Tuning the mean nearest-neighbour distance of Zr3VO8 (Pm-3m) by pressure

The task is to find the pressure for which the mean nearest-neighbour distance of Zr3VO8 (Pm-3m) equals 2.173 Å, allowing 0.001 Å. Runs are done with MACE-MPA-0 in MACE. Possible settings for the runs: 0, 2, 4 and 8 GPa only.

Run 1, at 0 GPa, gives 2.178 Å. The result is too high, and pressure usually brings the atoms closer together. Moved to 2 GPa accordingly, which gives 2.171 Å. The target of 2.173 Å lies between the results of the neighbouring settings 0 GPa and 2 GPa. Both fall outside tolerance, so the search stops here. 2 GPa is the nearer, at 2.171 Å. A straight line between them meets the target at roughly 1.4 GPa.